**Finding the biaxial strain in the (110) plane that gives CaMgFeH6 (F-43m) a target in-plane stress**

Which biaxial strain in the (110) plane brings the in-plane stress of CaMgFeH6 (F-43m) to 1.208 GPa, within 0.200 GPa? PBEsol calculations in VASP give the answer. We can run at -1.5, -0.75, +0.75 and +1.5 % only.

First run at +1.5 %: 2.154 GPa. The current result is too high. This points to -0.75 %, because more stretching needs more tensile stress, and the run at -0.75 % gives -1.195 GPa. Drawing a straight line through the last two results puts the target near +0.86 %. The closest available setting is +0.75 %, which gives 1.117 GPa. The result is within tolerance, which ends the search after three runs.